### The Sommerfeld coefficient of MoB (Cmcm) as the biaxial strain in the (100) plane is varied

In this exercise we ask at which biaxial strain in the (100) plane the Sommerfeld coefficient of MoB (Cmcm) reaches 1.20 mJ/(K²·mol of atoms), within 0.01 mJ/(K²·mol of atoms). We answer the question with PBEsol+DMFT calculations in w2dynamics 1.1.5 on the bands of Quantum ESPRESSO 7.5. All calculations start from structures that were relaxed with r2SCAN in a previous step. The DMFT results are for the paramagnetic state at 600 K. The calculations in this exercise can only be run at the following settings: 0, +1.2, +2.4 and +3.6 %.

As a starting point we take 0 %, and the result is 1.15 mJ/(K²·mol of atoms). Run one took an extreme setting and fell short. Settings on one side are all that is left. Trying +1.2 % gives 1.20 mJ/(K²·mol of atoms). That is close enough to the target of 1.20 mJ/(K²·mol of atoms), and the search stops after two runs.